Search over biaxial strain in the (100) plane for a set density of WMoSe2S2 (Cm)

The question is which biaxial strain in the (100) plane brings the density of WMoSe2S2 (Cm) to 7.315 g/cm³, within 0.020 g/cm³. Calculations with PBE+D3(BJ) in VASP 6.6.1 answer it. The available settings are -1.5, -0.75, 0, +0.75 and +1.5 %. No others can be run.

At 0 %, the first result is 7.481 g/cm³. So far the result is too high. Since stretching a crystal usually lowers its density, the next setting is +0.75 %. It gave 7.402 g/cm³. Fitting a straight line to the last two points puts the target at about +1.58 %. The run at +1.5 %, the nearest option, gives 7.325 g/cm³. The value falls inside the tolerance. The search took three runs in all.

For reference, each run from the steps above is listed here in sequence.

| strain (%) | density (g/cm³) |
|---|---|
| 0 | 7.481 |
| 0.75 | 7.402 |
| 1.5 | 7.325 |